Finding a target mean nearest-neighbour distance within crystals that contain selenium

Which of 9 crystals that contain selenium has a mean nearest-neighbour distance of 2.78 Å, within 0.02 Å? The mean nearest-neighbour distance is calculated for one candidate at a time with MACE-MPA-0 in MACE.

Each candidate's mean atomic mass is available beforehand and is shown below.

\begin{tabular}{lrr}
\hline
candidate & structure & mean atomic mass (u) \\
\hline
ZrSeO & I-4m2 & 62.1 \\
LaYSe3 & P3m1 & 92.9 \\
In4TeSeO4 & C2/m & 73.0 \\
Sn6SeS5 & P-3m1 & 79.3 \\
ZrPbSeO2 & P4/mmm & 81.9 \\
ZrHf2TiSe8 & C222 & 94.0 \\
Pb2SeS & P2\_1/m & 131.4 \\
SnSeS & Cc & 76.6 \\
Cs2Pt3Se4 & Fmmm & 129.7 \\
\hline
\end{tabular}

Earlier results for crystals that contain selenium show a tendency for the mean nearest-neighbour distance to be larger when the mean atomic mass is higher. This is used to guide the selection.

A first calculation for Pb2SeS yields 3.03 Å. Because this is too high, the search moves to ZrHf2TiSe8, a crystal with a lower mean atomic mass of 94.0 u. Its result is 2.60 Å. The result lies below the target. Moving to a higher mean atomic mass, we calculate Cs2Pt3Se4 (mean atomic mass 129.7 u) and find 2.77 Å. This value agrees with the target of 2.78 Å within the tolerance, so this crystal is the one looked for.